### On the strain along [0001] under uniaxial stress required for a chosen mean nearest-neighbour distance in HgCdTe2 (R3m)

At which strain along [0001] under uniaxial stress does the mean nearest-neighbour distance of HgCdTe2 (R3m) reach 2.8053 Å, within 0.0005 Å? Calculations with Stillinger-Weber in LAMMPS are used to find out. Calculations are available only at 0, +1.5, +3 and +4.5 %.

Starting at 0 %, the calculation returns 2.7993 Å.

So far the result is too low. It is known that stretching a crystal usually moves its atoms apart. The search therefore moves to +3 %, which gives 2.8062 Å.

Since the target falls between the values at 0 % and +3 %, +1.5 % is tried next. It gives 2.8036 Å.

The search ends without a match. Settings +1.5 % and +3 % are neighbours, and their results bracket the target of 2.8053 Å. Neither is within the tolerance. The nearest result is 2.8062 Å, from +3 %. Linear interpolation places the target at about +2.5 %.